Which of 11 crystals of space group P6_3/mmc that contain sulfur has a minimum direct gap of 1.040 eV, within 0.080 eV? The minimum direct gap is calculated with PBE in VASP 6.6.1, one candidate at a time.

Earlier calculations provide the formation energy of all candidates. They are listed here.

| candidate | formation energy (eV/atom) |
|---|---|
| KLiS | -1.18 |
| LiNbS2 | -1.34 |
| BaSnS3 | -1.01 |
| AlInS3 | -0.71 |
| Na2S | -0.97 |
| MgS2 | -0.84 |
| CsLiS | -1.12 |
| Hf2SN2 | -1.78 |
| NaLiS | -1.17 |
| LiTaS2 | -1.06 |
| RbLiS | -1.15 |

Earlier data on crystals of space group P6_3/mmc that contain sulfur show that the minimum direct gap is mostly smaller where the formation energy is higher. This holds for crystals of space group P6_3/mmc that contain sulfur and directs the search. For LiNbS2, the first candidate, the minimum direct gap comes out as 1.566 eV. The target lies below this value, so NaLiS, at a higher formation energy of -1.17 eV/atom, is calculated next: 3.085 eV. The result for NaLiS moved away from the target, against the rule of thumb. So the formation energy is not all that counts, and the search goes on. With the value too high, the next candidate is AlInS3, with a higher formation energy (-0.71 eV/atom). It yields 1.012 eV. The search ends with this crystal, which meets the target of 1.040 eV after three runs.